The question is which of 10 crystals that contain arsenic reaches a shear modulus of 50.5 GPa, with a tolerance of 1.0 GPa. LDA calculations in the unnamed plane-wave code test one candidate at a time.

From earlier calculations, the formation energy of every candidate is already known.

| candidate | structure | formation energy (eV/atom) |
|---|---|---|
| Pd2AsP3 | P1 | −0.442 |
| Al2AsP | P3m1 | −0.532 |
| Ta2AsP | Imm2 | −0.831 |
| Ga2AsP | R3m | −0.359 |
| Al2AsP | R3m | −0.533 |
| Pd2As3P | P1 | −0.331 |
| ZrHfAs3Se | P4mm | −0.990 |
| GaNiAs | half-Heusler | −0.321 |
| PdAsP | Cc | −0.381 |
| In4As3P | P-43m | −0.200 |

Earlier results for crystals that contain arsenic link formation energy and shear modulus: where the formation energy is higher, the shear modulus is mostly lower. This rule guides the search.

The first calculation, for Pd2AsP3, gives 59.9 GPa.

That lies above the target. Choosing a higher formation energy leads to Ga2AsP, at −0.359 eV/atom, which gives 50.6 GPa.

This crystal is the one that was looked for, so the search ends here.